Screening of crystals of space group Cm for a target effective hole mass

Which of 15 crystals of space group Cm has an effective hole mass of 0.963 mₑ, within 0.080 mₑ? Candidates were calculated one at a time using PBEsol in VASP 6.6.1.

Earlier calculations had given the following values of minimum direct gap for the candidates.

\begin{tabular}{lr}
\hline
candidate & minimum direct gap (eV) \\
\hline
Y2Sc2GaN5 & 1.08 \\
Al3GaSe6 & 1.23 \\
Al5In3Sb8 & 0.70 \\
Zn3CdTeSeS2 & 0.39 \\
Al2BAsN4 & 1.75 \\
Ba4Y2ScGaSe10 & 1.02 \\
YSc5InN7 & 0.99 \\
MgTaVO6 & 2.42 \\
Hg4Te2SeS & 1.16 \\
ScGa2In3P6 & 0.95 \\
Mg5ZnO6 & 2.87 \\
ZrTiSnPb3O9 & 2.83 \\
AlGaIn3P5 & 1.12 \\
Ga5SbAs3P & 0.32 \\
MgCd2HgTe4 & 0.64 \\
\hline
\end{tabular}

Among crystals of space group Cm, earlier data showed minimum direct gap and effective hole mass mostly rising together: a larger minimum direct gap usually meant a larger effective hole mass. Candidates were picked accordingly.

Run one was done for AlGaIn3P5 and gave 0.193 mₑ. Too low. The next candidate, MgTaVO6, had a larger minimum direct gap (2.42 eV) and gave 2.114 mₑ. A straight-line estimate through the two latest results pointed to a minimum direct gap near 1.64 eV. Among the candidates left, Al2BAsN4 (1.75 eV) was closest. Its result was 0.982 mₑ. This crystal fulfilled the target, 0.963 mₑ, and the search ended after three runs.